### Screening films that contain gallium to match a target surface energy

Which of 12 films that contain gallium had a surface energy of 0.29 J/m², within 0.03 J/m²? To find out, we calculated the surface energy of one candidate at a time, using PET-MAD-S 1.6 in UPET 0.3.1. The mean nearest-neighbour distance of each candidate was already known from earlier calculations. We listed these values in the table below.

| candidate | crystal structure | film | mean nearest-neighbour distance (Å) |
|---|---|---|---|
| AlGa4Sb5(11-20) | R3m | 6.5 Å | 2.642 |
| Al2Ga3P5(11-20) | R3m | 7.8 Å | 2.331 |
| Al2GaSb2As(100) | Imm2 | 10.7 Å | 2.520 |
| GaAlN2(110) | P4/mmm | 8.3 Å | 2.034 |
| GaIn3Sb2As2(010) | Cm | 6.6 Å | 2.593 |
| LaGaO3(100) | Pnma | 8.3 Å | 2.027 |
| TaGaO4(110) | I4_1/amd | 9.1 Å | 1.863 |
| Al3Ga2As5(11-20) | R3m | 4.1 Å | 2.394 |
| GaIn2Sb2As(010) | Imm2 | 5.7 Å | 2.791 |
| GaInSb2(11-20) | R3m | 6.8 Å | 2.689 |
| AlGa5N6(10-10) | P31m | 4.8 Å | 1.856 |
| GaAlAs2(110) | Pmn2_1 | 10.8 Å | 2.471 |

We used a trend seen in earlier results for films that contain gallium: those with a larger mean nearest-neighbour distance mostly had a lower surface energy. This guided which candidate we picked. We started with GaAlAs2(110). Its surface energy was 1.23 J/m². The last value was too high, so we looked for a larger mean nearest-neighbour distance. With 2.791 Å, GaIn2Sb2As(010) fit, and it gave 0.28 J/m². Its result fell within the tolerance of the target, and we ended the search after two runs.